### Selecting one of the crystals of four elements by its density

Calculations with MACE-MPA-0 in MACE 0.3.16 search 13 crystals of four elements for a density of 2.4 g/cm³, within 0.2 g/cm³. One candidate is calculated at a time. The mean atomic mass is already available for each candidate. It is shown in the table.

```
candidate    structure  mean atomic mass (u)
HgSiH2O4        Pmc2_1                 36.84
NaInSO            Pmm2                 46.47
KAl4IO6         P6/mmm                 30.83
Ti3CdNi3Si2       Amm2                 54.25
MgZnTeSe          P3m1                 74.06
LiAgB2S4           I-4                 33.08
TiVMo6N8         P-3m1                 49.16
ZrTa8AlC6        P-6m2                102.37
Sr2ZnMoO6         I4/m                 43.26
Ba2ZrSnS6       P4/mmm                 67.70
BaSrHf2O6       P4/nbm                 67.79
LiCuPt2O6          R32                 55.66
Na2TiPbO4        I-4m2                 45.63
```

In crystals of four elements, the mean atomic mass and the density mostly rise together, as earlier results show. Those with a higher mean atomic mass thus tend to have a higher density. This guided the search.

The search begins with HgSiH2O4, which gives 6.5 g/cm³. This exceeds the target. KAl4IO6 is chosen next, since its mean atomic mass of 30.83 u is lower. The result is 2.4 g/cm³. This crystal is therefore the one sought.